At which shear strain between [110] and [001] does the mean nearest-neighbour distance of Mg7CdSi4 (P-43m) come to 2.7402 Å, within 0.0010 Å? We run PET-OMat-S calculations in UPET to find out. We restrict the search to 0, +0.75, +1.5 and +2.25 %, since the setup allows runs at these settings only.

Our first run uses 0 % and returns 2.7525 Å. At the outermost setting the first run gives a value that is too high. The remaining candidates all lie on one side, and the next run, with +0.75 %, gives 2.7472 Å. By a linear estimate, the target lies at about +1.74 %. The run at +1.5 %, the nearest available setting, gives 2.7405 Å. The result matches 2.7402 Å within the tolerance, and the search stops after three runs.